## Pressure as a means to set the lattice parameter a of KTaO3 (cubic perovskite)

At which pressure does the lattice parameter a of KTaO3 (cubic perovskite) reach 3.9548 Å, within 0.0020 Å? We answer this with PBEsol calculations in VASP 6.6.1. Calculations are available only at 0, 2, 4 and 6 GPa.

A first calculation at 0 GPa yields 3.9901 Å. With the value too high, the next step follows from physics: pressure usually shortens the lattice parameters. Hence 2 GPa, giving 3.9775 Å. A straight line through the last two runs reaches the target at about 5.6 GPa. The nearest available setting, 6 GPa, gives 3.9535 Å. With this result within tolerance, the search for 3.9548 Å ends.